The task: among 9 crystals that contain calcium, find one with a minimum direct gap of 1.91 eV, within 0.20 eV. Each candidate is calculated in turn with HSE06@PBE in GPAW. The structures were relaxed beforehand with PBEsol, a different method. Each candidate comes with a known mean atomic mass:

| candidate | structure | mean atomic mass (u) |
|---|---|---|
| CaZrO3 | cubic perovskite | 35.86 |
| BaCaMg4As4 | P2/m | 57.43 |
| CaPbF4 | P2_1/m | 53.88 |
| Ba2CaAs2 | Cmc2_1 | 92.92 |
| CaMgGe | half-Heusler | 45.67 |
| CaF2 | Pnnm | 26.02 |
| CaZnSeS | R3m | 54.12 |
| KCaBi | P4/nmm | 96.05 |
| CaBe2As2 | P-3m1 | 41.59 |

Earlier results for crystals that contain calcium show a trend. Those with a higher mean atomic mass mostly have a smaller minimum direct gap. This guides the choice. The first candidate is CaBe2As2. Its minimum direct gap comes out at 2.28 eV. Above target, so the search turns to a higher mean atomic mass. CaMgGe has 45.67 u and gives 1.78 eV. The result matches 1.91 eV within the tolerance. The search among the crystals stops here.